# Which of the crystals of space group P2/m has the target bulk modulus?

Using PET-OMAD-S in UPET, we go through 9 crystals of space group P2/m one by one, looking for a bulk modulus of 245.72 GPa within 8.00 GPa. We already have the volume per atom for all candidates from earlier calculations. Here they are:

| candidate | volume per atom (Å³) |
|---|---|
| Zn3Pt4Sn3 | 18.06 |
| Y6ScGaN8 | 13.31 |
| Cd6Te5Se | 26.22 |
| Zn3Pt4Ge3 | 16.22 |
| TaW3 | 16.11 |
| Cd8Se5S3 | 21.38 |
| Ti7MoN8 | 9.35 |
| Nb3MoSi8 | 14.14 |
| Zn3Pt4Si3 | 15.36 |

Among crystals of space group P2/m, a larger volume per atom has mostly gone with a lower bulk modulus in earlier results. We use that to guide the choice.

The search begins with Zn3Pt4Si3. Its bulk modulus is 157.07 GPa. Below the target. Ti7MoN8 has a smaller volume per atom, 9.35 Å³, and gives 282.81 GPa. The result is too high, so the next volume per atom should be larger. Y6ScGaN8 has 13.31 Å³. It gives 167.39 GPa. The search stops here without a match. Going by the results so far and the rule that guided the search, the crystal we are after should have a volume per atom between 9.35 Å³ and 13.31 Å³, but none of the candidates not yet tried falls in that range. The closest result came from Ti7MoN8, at 282.81 GPa. This took three runs in total.